For Al2SbAs (P-4m2), the biaxial strain in the (001) plane required to bring the mean nearest-neighbour distance to 2.561 Å, within 0.002 Å, was established by a series of MACE-MPA-0 calculations with MACE. The available settings are restricted to -2, -1, 0, +1 and +2 %.

A first run at -2 % gave 2.526 Å.

The value obtained so far was too low. Since stretching a crystal usually moves its atoms apart, the search moved to 0 %, which gave 2.544 Å.

Linear estimation from the last two runs gives approximately +1.9 %. The calculation was therefore performed at +2 %, the nearest setting available, and gave 2.560 Å.

With this value, the target is reproduced within the tolerance, and the search was terminated.

The following table collects every run described in this section, in the sequence in which it was carried out.

```
strain (%),mean nearest-neighbour distance (Å)
-2,2.526
0,2.544
2,2.560
```